The formation energy of 10 crystals that contain nickel is calculated one candidate at a time, with LDA in the unnamed plane-wave code, until one comes within 0.020 eV/atom of -0.302 eV/atom. The following table gives the known mean atomic mass of every candidate.

| candidate | mean atomic mass (u) |
|---|---|
| Al8Co3Ni4Rh (P4/mmm) | 46 |
| CoNi3Si8 (Imma) | 38 |
| NiPtSi2 (Pmn2_1) | 77 |
| FeCoNi2B4 (Pm) | 34 |
| MnNiS2 (Imma) | 44 |
| MnFeNiPt (P4mm) | 91 |
| CdNiO2 (P3m1) | 51 |
| Mn6NiIrN2 (P4/mmm) | 61 |
| TaVNi4 (Pmmn) | 78 |
| Ni4PtRuSi6 (I-42m) | 58 |

Previous results for crystals that contain nickel show mean atomic mass and formation energy rising together in most cases, those with a higher mean atomic mass having a higher formation energy. This was used to direct the search.

The first calculation, for MnFeNiPt, yields a formation energy of -0.057 eV/atom. To lower the result, a candidate with a lower mean atomic mass is selected: NiPtSi2 (77 u), giving -0.656 eV/atom. The value falls short of the target. The next candidate therefore has a higher mean atomic mass: TaVNi4, at 78 u, which gives -0.290 eV/atom. As the result lies within the tolerance, the search ended with this crystal.